At which pressure does the lattice parameter a of La2TiRuO6 (P4/mmm) reach 3.9095 Å, within 0.0020 Å? I answer this question with calculations using PBEsol in the unnamed plane-wave code. The available data are limited to the settings 0, 2, 4, 6 and 8 GPa.

I started the search at 0 GPa, where the value comes out as 3.9455 Å. The search has so far produced a value that is too high. As pressure usually shortens the lattice parameters, the setting to try next is 2 GPa. Its result is 3.9329 Å. The straight line through the previous two results meets the target near 5.7 GPa. I chose 6 GPa as the closest setting and obtained 3.9092 Å. That is close enough to 3.9095 Å, and the search is complete.